## Setting the mean nearest-neighbour distance of Co4Ir2WMo (Amm2): a search over shear strain between [001] and [100]

Search over shear strain between [001] and [100] for Co4Ir2WMo (Amm2). Goal: mean nearest-neighbour distance 2.5584 Å ± 0.0010 Å. Each run uses PET-OMat-S in UPET 0.3.1. The available settings are limited to 0, +1.2, +2.4 and +3.6 %.

At +3.6 % the result is 2.5355 Å. The first run used the setting at one end of the range, and its value came out too low. That leaves only the settings on one side, so +2.4 % is tried next. It gives 2.5484 Å. The last two runs, joined by a straight line, put the target near +1.5 %. The run at +1.2 %, the closest setting available, gives 2.5579 Å. The target is 2.5584 Å, and this result is within tolerance. The search ends after three runs.